**Matching a required density of ZnGa2CdCu2S6 (P1) through the biaxial strain in the (001) plane**

This search looked for the biaxial strain in the (001) plane that gave ZnGa2CdCu2S6 (P1) a density of 4.47 g/cm³, within 0.01 g/cm³. The density was calculated with PET-OMAD-S, using UPET. We were able to run the calculations at -2.4, -1.2, 0, +1.2 and +2.4 % and at no other settings.

The search began at 0 %, with a result of 4.54 g/cm³. At this point the value was too high. From physics, stretching a crystal usually lowers its density. Following this, +2.4 % was run next and gave 4.40 g/cm³.

From a straight line through the two most recent runs, the target lay at about +1.2 %. The next run was made at +1.2 %, the nearest available setting, and gave 4.47 g/cm³. This result was close enough to the target of 4.47 g/cm³, and the search was stopped after three runs.

The table below gives every run that was made, in the order in which it was done.

| strain (%) | density (g/cm³) |
|---|---|
| 0 | 4.54 |
| 2.4 | 4.40 |
| 1.2 | 4.47 |